Selecting among barium-doped crystals that contain oxygen by change in volume per atom

Which of 13 barium-doped crystals that contain oxygen has a change in volume per atom of 1.05 %, within 0.20 %? To answer this, the change in volume per atom is calculated with r2SCAN in VASP 6.6.1 for one candidate after another.

The following table gives the distance to the site's neighbours of the candidates, based on earlier calculations.

\begin{tabular}{lrrr}
\hline
candidate & crystal structure & defect & mean distance to neighbours (Å) \\
\hline
K2NbSbO6 & Pmm2 & Ba-doped, cell of 40 atoms & 2.8222 \\
LaYAl2O6 & R32 & Ba-doped, cell of 40 atoms & 2.5788 \\
YClO & P4/nmm & Ba-doped, cell of 24 atoms & 2.6264 \\
SrAu2O4 & I4\_1/a & Ba-doped, cell of 28 atoms & 2.7302 \\
K2TaNbO6 & Fm-3m & Ba-doped, cell of 40 atoms & 2.8192 \\
CsRbSb2O6 & Fm-3m & Ba-doped, cell of 40 atoms & 2.8404 \\
K3Nb3B2O12 & P31m & Ba-doped, cell of 40 atoms & 3.0464 \\
Sr3Sc2O6 & I4/mmm & Ba-doped, cell of 33 atoms & 2.7164 \\
CaWO4 & I4\_1/a & Ba-doped, cell of 24 atoms & 2.6491 \\
Sr2TiNbO6 & I4/m & Ba-doped, cell of 30 atoms & 2.8447 \\
KLaO2 & R-3m & Ba-doped, cell of 28 atoms & 2.6445 \\
LaNbO4 & C2/c & Ba-doped, cell of 24 atoms & 2.6761 \\
Y3ScO6 & R3 & Ba-doped, cell of 30 atoms & 2.6539 \\
\hline
\end{tabular}

The selection is guided by a trend seen in earlier results for barium-doped crystals that contain oxygen: a larger distance to the site's neighbours mostly comes with a smaller change in volume per atom. A first calculation for Ba-doped KLaO2 gives a change in volume per atom of 1.62 %. That is too high. A candidate with a larger distance to the site's neighbours is needed, so Ba-doped LaNbO4 (2.6761 Å) comes next and gives 3.21 %. For Ba-doped LaNbO4, the value moved away from the target rather than toward it. The distance to the site's neighbours is therefore not all that counts, and the search goes on. Since the value is too high, the next choice is Ba-doped K2NbSbO6, with a larger distance to the site's neighbours of 2.8222 Å. The result is 2.89 %. The result is above the target. We therefore move to a crystal with a larger distance to the site's neighbours, namely Ba-doped Sr2TiNbO6 (2.8447 Å), which gives 1.12 %. This is the crystal the search was looking for.